## A worked example: setting the lattice parameter a of Ga4As3P (P3m1) through the pressure

We wish to determine the pressure that brings the lattice parameter a of Ga4As3P (P3m1) to 3.967 Å, to within 0.005 Å. The calculations are made in ABINIT 10.8.3 with PBE. In the present case, a calculation can be run at 0, 1.5, 3, 4.5 and 6 GPa only.

A first calculation is made at 0 GPa. The result is 4.009 Å. Our result is too high, and we use what is known to decide the next step. As pressure usually shortens the lattice parameters, the appropriate setting is 1.5 GPa. With it we obtain 3.979 Å.

The change went the right way but fell short. A further step, to 3 GPa, yields 3.952 Å. No available setting gives a result within the tolerance. The neighbouring settings 1.5 GPa and 3 GPa give results on either side of the target of 3.967 Å, yet both miss it. Of these, 1.5 GPa comes closest, with 3.979 Å. Interpolating linearly between them, we would expect the target at about 2.2 GPa.